## Finding the strain along [010] under uniaxial stress that gives W2MoO9 (Cmmm) the volume per atom we want

Here we're looking for the strain along [010] under uniaxial stress that gives W2MoO9 (Cmmm) a volume per atom of 15.24 Å³, within 0.02 Å³. The calculations are done with PBEsol in VASP. Keep in mind that the choices are -2, -1, 0, +1 and +2 %. We can't do a run at any other setting.

The first run, at +1 %, gives 15.13 Å³. So far the result is too low. The physics helps here: stretching a crystal usually gives it more volume. Following that, we pick +2 %, which comes out at 15.24 Å³. So we're within the tolerance, and that ends the search.